Finding the biaxial strain in the (0001) plane that sets the mean nearest-neighbour distance of Al2Ga3SbAs4 (R3m)

The target is a mean nearest-neighbour distance of 2.5073 Å for Al2Ga3SbAs4 (R3m), with a tolerance of 0.0004 Å. The biaxial strain in the (0001) plane is varied, and each setting is calculated with SevenNet-l3i5 in SevenNet. Only the values 0, +0.8, +1.6 and +2.4 % can be sampled in the calculations.

A first run at 0 % yields 2.5009 Å. The last value was too low. It is known that stretching a crystal usually moves its atoms apart. This points to +1.6 % as the next setting. The run gave 2.5072 Å. The value is within the tolerance. No further runs are needed. The search took two runs.